### Determination of the number of layers at which B4PN3 (R-3m) reaches a target minimum direct gap

Target: minimum direct gap of B4PN3 (R-3m) equal to 3.611 eV, tolerance 0.030 eV. Variable: number of layers. Method: r2SCAN+D3(BJ). Program: GPAW. Runs are available only at the following settings: 1, 2, 3 and 5 layers.

The initial calculation at 3 layers yields 3.420 eV. Result too low. To establish the direction, the next run is at 5 layers: 3.284 eV. The opposite direction is required. At 1 layer, the value is 3.901 eV. Bracket: 1 layer to 3 layers. Next setting: 2 layers. Result: 3.591 eV. This is within the tolerance, and the search ends.